### Search over pressure for a target lattice parameter a of YGaN2 (P-4m2)

Which pressure gives YGaN2 (P-4m2) a lattice parameter a of 3.419 Å, within 0.003 Å? Runs with PBEsol in VASP 6.6.1 settle it. You can run the calculation at 0, 2.5, 5 and 7.5 GPa, but at no other setting.

The first run, at 0 GPa, gives 3.457 Å.

The current result is too high. Because pressure usually shortens the lattice parameters, the step goes to 5 GPa. It gives 3.419 Å. The result is close enough to 3.419 Å, and the search ends here.